Dependence of the maximum zone-centre phonon frequency without LO shift of GeS2 (single layer) on biaxial strain in its plane

This section finds the biaxial strain in its plane giving GeS2 (single layer) a maximum zone-centre phonon frequency without LO shift of 451.1 cm⁻¹, within 0.8 cm⁻¹, using PBE calculations in CP2K 2026.2. Calculations are available only at -0.8, 0, +0.8 and +1.6 %.

At +0.8 %, the first calculation yields 445.7 cm⁻¹.

Too low. To find the direction, the next run is made at -0.8 %, giving 455.9 cm⁻¹.

A straight line through the last two runs reaches the target at about -0.05 %. The nearest available setting is 0 %, which gives 450.8 cm⁻¹.

The result matches 451.1 cm⁻¹ within the tolerance. The search ends after three runs.